A crystal with a target elastic constant C33 from a set of crystals that contain arsenic

Which of 13 crystals that contain arsenic has an elastic constant C33 of 126.4 GPa within 10.0 GPa is determined by MACE-MPA-0 calculations in MACE 0.3.16, one candidate at a time. Earlier calculations provide the mean nearest-neighbour distances below for the candidates.

```
candidate	mean nearest-neighbour distance (Å)
Al4In3As3P4 (R3m)	2.470
Ta2AsP (P-6m2)	2.551
Al3InAs2N2 (P3m1)	2.081
AlIn3As3N (P3m1)	2.417
Al4B4Sb5As3 (P3m1)	2.340
EuCd2SbAs (P-3m1)	2.898
Al2InAsP2 (P3m1)	2.415
In4CdAs4Se (R3m)	2.668
MgBe2As2 (P-3m1)	2.410
GaIn4As5 (R3m)	2.625
YAlAsN (P3m1)	2.144
BAs (wurtzite)	2.090
Al4Sb2AsP (R3m)	2.505
```

The choice is guided by earlier results for crystals that contain arsenic: where the mean nearest-neighbour distance is larger, the elastic constant C33 is mostly lower. Al4In3As3P4 comes first and gives 137.8 GPa. The result is too high. Next is Al4Sb2AsP, whose mean nearest-neighbour distance is larger (2.505 Å), giving 120.9 GPa. This lies within tolerance, so this crystal is the one sought.